I want the density of CsAu (CsCl type) to come to 6.364 g/cm³, within 0.007 g/cm³, and I search for the strain along [110] under uniaxial stress that achieves this with PBE calculations in CP2K. Keep in mind that the calculations cover just -2, -1, 0, +1 and +2 %. Values in between were not computed.

I start at -1 % and get 6.427 g/cm³. The value so far is too high. Since stretching a crystal usually lowers its density, I know which side to search on, and I try 0 % next. It gives 6.395 g/cm³.

A straight line through the last two runs reaches the target at about +1.0 %. The nearest setting available is +1 %, and it gives 6.362 g/cm³. Close enough: the search finishes here, after three runs in total.